# Finding the strain along [001] under uniaxial stress at which NbCrN2 (Pmm2) reaches a given mean nearest-neighbour distance

The target is a mean nearest-neighbour distance of 2.107 Å for NbCrN2 (Pmm2), within 0.001 Å, and the setting to find is the strain along [001] under uniaxial stress. The runs used PBEsol in VASP. We can only run the calculations at -1.2, 0, +1.2 and +2.4 %.

Run one, at 0 %: 2.098 Å. The value so far is too low. Since stretching a crystal usually moves its atoms apart, the next run was +1.2 %, which gave 2.103 Å.

A linear estimate through the last two runs gives about +2.2 %. +2.4 % is the nearest setting there, with 2.108 Å. At +2.4 % the result, 2.108 Å, meets the target of 2.107 Å. That took three runs.